Among 9 crystals of space group P-43m that contain nitrogen, we look for one with a band gap of 1.46 eV, within 0.20 eV. We calculate candidates one by one with HSE06 in PySCF. The calculations start from crystal structures that PBEsol has already relaxed. Below we list the mean atomic mass of the candidates, known beforehand.

```
candidate  mean atomic mass (u)
Cs4BrN                      104
H4BrN                        16
Ag4BrN                       88
Y3AlN4                       44
B4AsN3                       20
Sc3AlN4                      27
Au4BrN                      147
AlB3N4                       14
Ga3AlN4                      37
```

The choice follows a trend seen in earlier results for crystals of space group P-43m that contain nitrogen. Those with a higher mean atomic mass mostly have a smaller band gap.

The first candidate is Cs4BrN. It gives 0.00 eV. That is too low, so we turn to a crystal with a lower mean atomic mass: Ag4BrN, with 88 u. It gives 1.22 eV. We need a higher value, so we choose Y3AlN4, with a lower mean atomic mass of 44 u. Its result is 1.72 eV. The three runs do not produce a match. We expect the wanted crystal to have a mean atomic mass between 44 u and 88 u, based on the results so far and the guiding rule, yet no untried candidate falls between these values. The closest result remains 1.22 eV, for Ag4BrN.